### Matching a required refractive index within crystals of space group Cm

Among 12 crystals of space group Cm, I looked for one with a refractive index of 2.322 to within 0.040, running r2SCAN in the unnamed code on one candidate after the other.

For each candidate, the band gap from earlier calculations is as follows.

| candidate | band gap (eV) |
|---|---|
| LaY3O6 | 4.5 |
| CuAg2SeC3S2N3 | 2.3 |
| Mg2ZnHgTeS3 | 1.8 |
| BaSrTi2O6 | 2.6 |
| CuAg2C3S3N3 | 2.4 |
| Al4AsP3 | 1.8 |
| ZrHfSi2O8 | 4.7 |
| B4AsP3 | 1.2 |
| Mg2PbTe2Se | 1.5 |
| La2C2SO | 2.5 |
| Ga4AsP3 | 1.8 |
| Sc3Ga2InN6 | 1.7 |

For crystals of space group Cm, earlier results link a larger band gap to a lower refractive index in most cases. This is used to pick the next candidate. For Sc3Ga2InN6, the first candidate, the result is 2.894. That is too high, so the next pick has a larger band gap: BaSrTi2O6, with 2.6 eV. It gives 2.318. That is within the tolerance, so this crystal is the one being looked for.